The task is to find the biaxial strain in the (0001) plane at which the volume per atom of AlGa2N3 (P3m1) reaches 11.474 Å³, within 0.010 Å³, using PBE calculations in VASP. The available settings were limited to 0, +0.5, +1 and +1.5 %.

A first run is made at +1 % and gives 11.562 Å³.

The value so far is too high. Since stretching a crystal usually gives it more volume, the next setting is +0.5 %, which gives 11.475 Å³. With this value inside the tolerance, the search stops after two runs.